Setting the strain normal to the plane of HfCo6Ge6 (P6/mmm) by adjusting the biaxial strain in the (0001) plane

The target is a strain normal to the plane of -1.09 % for HfCo6Ge6 (P6/mmm), with a tolerance of 0.10 %, and the setting to be varied is the biaxial strain in the (0001) plane. The calculations are done with PET-OMat-S in UPET. The calculations are possible at the settings -2.4, -1.2, +1.2 and +2.4 % and at no others.

The initial run is made at +1.2 % and gives -0.56 %. So far the value is too high. Since a crystal that is stretched in a plane usually gets thinner across it, the next setting should lie on the side that corrects this, and +2.4 % was chosen. It gave -1.13 %. This is within the tolerance, and the search ends here after two runs. An interpolation between the calculated points suggests that the value of -1.09 % itself corresponds to about +2.32 %.